For 10 crystals of space group I4/mmm that contain oxygen, MACE-MPA-0 calculations in MACE determine the formation energy one crystal at a time until one matches -2.9326 eV/atom within 0.1000 eV/atom. Earlier calculations give the volume per atom of each candidate, listed below.

| candidate | volume per atom (Å³) |
|---|---|
| Ba2SrCaZr4O12 | 14.998 |
| Zn4Bi2O | 19.498 |
| Sr4TaNbAl2O12 | 12.486 |
| Zr3HfO8 | 11.300 |
| Pb4As2O | 26.462 |
| Ba3Au2O6 | 17.566 |
| Ba2Sc2CuO6 | 15.265 |
| Pb4Sb2O | 28.930 |
| K2Na2Br2O | 28.696 |
| Pb4Bi2O | 29.993 |

The search draws on a trend from earlier results: crystals of space group I4/mmm that contain oxygen with a larger volume per atom mostly have a higher formation energy.

1. For Pb4Sb2O, the first candidate, the calculation yields -0.2662 eV/atom.
2. Since the value is too high, we move to a smaller volume per atom and calculate Ba2SrCaZr4O12 (14.998 Å³), which yields -3.3344 eV/atom.
3. A linear estimate through the last two results gives a volume per atom of about 16.822 Å³ for the target. Ba3Au2O6, at 17.566 Å³, comes closest among those left and yields -1.5715 eV/atom.
4. A straight line through the last two results puts the target at a volume per atom of about 15.583 Å³. Among the remaining candidates, Ba2Sc2CuO6 comes nearest (15.265 Å³), and it gives -2.5123 eV/atom.

The results so far and the search rule suggest that the wanted crystal should have a volume per atom between 14.998 Å³ and 15.265 Å³. No untried candidate falls in this range, so the search stops here. Across four runs, the closest value is -3.3344 eV/atom, for Ba2SrCaZr4O12.